To determine at which thickness of a film with (100) faces the electron affinity of MgSiO3 (C2/m) comes to 3.263 eV (within 0.009 eV), we performed a series of PBE calculations with VASP. All calculations were carried out on structures that had been relaxed beforehand using PBEsol. Runs can be carried out only at 5.2, 10.3, 15.5 and 20.7 Å, with no intermediate settings.

A first calculation at 20.7 Å gives a value of 3.185 eV.

With the first run placed at one end of the range of settings and its result too low, all remaining candidates lie on a single side. Among them, 10.3 Å comes next, and it gives 3.258 eV.

Since this is within the tolerance, the search is complete after two runs.